The aim is to find, among 14 crystals of space group Fd-3m, one with a volume per atom of 17.1 Å³, within a tolerance of 1.0 Å³. The calculations use PBE in the unnamed plane-wave code and are done one candidate at a time. Each candidate's mean atomic mass is known in advance and appears in the table below.

| candidate | mean atomic mass (u) |
|---|---|
| Tl2H | 136.6 |
| BeS | 20.5 |
| Al | 27.0 |
| ZnC3 | 25.4 |
| CuOs | 126.9 |
| SnTe3 | 125.4 |
| CsSe | 105.9 |
| CdS | 72.2 |
| PdB3 | 34.7 |
| KAl | 33.0 |
| Au | 197.0 |
| MgF2 | 20.8 |
| Ge | 72.6 |
| BiSb3O2 | 101.0 |

We rely on a trend seen in earlier results for crystals of space group Fd-3m. Those with a higher mean atomic mass mostly have a larger volume per atom.

Starting with SnTe3, we obtain 67.2 Å³. Since the result exceeds the target, the next choice is BeS, whose mean atomic mass of 20.5 u is lower. It yields 13.0 Å³. From a linear estimate based on the last two results, the target should lie at a mean atomic mass of roughly 28.4 u. We take Al, whose mean atomic mass of 27.0 u is nearest, and get 17.5 Å³. Al gives 17.5 Å³ and meets the target. In total we needed three runs.